Calculations with PBEsol in Quantum ESPRESSO were used to locate the biaxial strain in its plane at which the mean nearest-neighbour distance of NbWTe4 (single layer) came to 2.740 Å, within 0.001 Å. Only the settings 0, +1, +2 and +4 % were available for the calculations.

The starting point was 0 %, with a result of 2.735 Å.

It is known that stretching a crystal usually moves its atoms apart. As the current value was too low, +1 % was tried next and yielded 2.739 Å. With this value within the tolerance, the search ended.